# Tuning the minimum direct gap of C (diamond) by thickness of a hydrogen-capped film with (110) faces

I ask at which thickness of a hydrogen-capped film with (110) faces the minimum direct gap of C (diamond) reaches 2.755 eV, within 0.040 eV, and answer it with PBEsol calculations in GPAW. I can only run calculations at the following settings: 3.8, 8.8, 13.8 and 18.9 Å.

A first calculation at 8.8 Å yields 2.120 eV. The value is below the target. A single run does not tell me the direction, so I try 18.9 Å next and get 1.986 eV. The direction was wrong. At 3.8 Å, on the opposite side, the result is 2.761 eV. This result lies close enough to 2.755 eV, and the search ends after three runs.

For reference, here are all the runs described so far, in the order they were made.

\begin{tabular}{lr}
\hline
thickness (Å) & minimum direct gap (eV) \\
\hline
8.8 & 2.120 \\
18.9 & 1.986 \\
3.8 & 2.761 \\
\hline
\end{tabular}